Our task concerns Ba2NbFeO6 (P4/mmm). We look for the biaxial strain in the (001) plane at which its strain normal to the plane is -1.7 %, within 0.2 %. The calculations use PBEsol and run in VASP. Only the following settings can be chosen for a run: -2, -1, +1 and +2 %.

Let us start with -2 %. The result is 2.2 %. The current value is too high. Here the physics helps, since a crystal that is stretched in a plane usually gets thinner across it. The next setting is therefore +1 %. It gives -1.0 %. Let us use a straight line through the last two results. It suggests about +1.7 %. The closest setting we can run is +2 %. The result there is -2.1 %. The search ends without a match. The target is -1.7 %. It lies between the results for +1 % and +2 %, which are neighbouring settings. Neither result is within the tolerance. +2 % comes closest, with -2.1 %. By linear interpolation, the target would be reached at about +1.6 %.